### Finding a crystal with a target band gap among crystals of two elements

Out of 8 crystals of two elements, which one has a band gap of 5.66 eV, to within 0.10 eV? I calculated the candidates one by one with PBE+D4 in the unnamed code. Each candidate's mean atomic mass is known beforehand and shown below.

| candidate | mean atomic mass (u) |
|---|---|
| In3Se (Cu3Au type) | 105.86 |
| SiO2 (P4_12_12) | 20.03 |
| BiTe (rock salt) | 168.29 |
| FeF2 (rutile) | 31.28 |
| AlN (zinc blende) | 20.49 |
| NiO (rock salt) | 37.35 |
| GaAs (zinc blende) | 72.32 |
| AgO (CsCl type) | 61.93 |

Earlier results show that, for crystals of two elements, those with a higher mean atomic mass mostly have a smaller band gap. The choice of candidates follows this.

The first candidate is NiO, with a band gap of 2.06 eV. Since the result is too low, I moved to a crystal with a lower mean atomic mass, namely SiO2 (20.03 u), which gives 5.66 eV. So this is the one, and the search ends after two runs.